The question addressed here is which of 9 single layers has an ionisation energy of 7.63 eV, within 0.05 eV. The ionisation energy is calculated for one candidate at a time with HSE06 in VASP. The calculations rest on crystal structures obtained beforehand by relaxation with PBE+D3(BJ). Earlier calculations provide the band gap of each candidate, as listed in the following table.

```
candidate,band gap (eV)
TiSe2,1.395
PtSe2,1.913
InAgCl4,3.513
WS2,2.434
GaGeTe,1.588
WMoTe2Se2,1.787
Cu2WS4,2.516
ZrSe2,1.061
HfSe2,1.205
```

For single layers, the band gap and the ionisation energy have been found to rise together in most cases, which informs the selection of the next candidate.

1. Starting with TiSe2, the calculated ionisation energy amounts to 6.66 eV.
2. Since the value falls short of the target, the search turns to a crystal with a larger band gap, namely WS2 (2.434 eV). The result is 6.06 eV.
3. The result for WS2 moved away from the target, contrary to the rule of thumb, which shows that the band gap does not determine the outcome alone. The search continues nonetheless. Since the value falls short of the target, the search turns to a crystal with a larger band gap, namely InAgCl4 (3.513 eV). The result is 7.63 eV.

The result matches the target of 7.63 eV, so this crystal is the one sought, found after three runs.